At which pressure does the density of ZrRu (CsCl type) reach 9.598 g/cm³, within 0.080 g/cm³? This is answered by calculations with RPBE in ABINIT 10.8.3. The possible settings for a run are limited to 0, 5, 10 and 20 GPa, so the answer has to be found among these values.

The first run, at 0 GPa, gives 8.956 g/cm³. The present result is too low, and pressure raises the density. This points to 5 GPa as the next setting. There the value comes out at 9.204 g/cm³. A linear estimate from the last two points puts the target near 12.9 GPa, so the run is made at 10 GPa, the closest setting available, and gives 9.432 g/cm³. The change was in the right sense but too small. A run further along, at 20 GPa, returns 9.848 g/cm³. The target of 9.598 g/cm³ lies between the results for 10 GPa and 20 GPa, which are neighbouring settings, but neither result is within the tolerance. The closest is 10 GPa, with 9.432 g/cm³. A straight line between the two results reaches the target at about 14.0 GPa.